Take HfVSiC (R3m). Which pressure gives it a mean nearest-neighbour distance of 2.1687 Å, to within 0.0030 Å? We'll find out by running PBEsol in VASP. The choices are 0, 5, 10 and 20 GPa. Those are the only settings we can run.

At 0 GPa, the result is 2.2300 Å. That's our starting point. So far the value is too high. We know that pressure usually brings the atoms closer together. So the next setting is 5 GPa. It gives 2.2123 Å. Put a straight line through those two points. The target sits at roughly 17.3 GPa. We run 20 GPa, the nearest setting, and get 2.1688 Å. Close enough to 2.1687 Å. We can stop.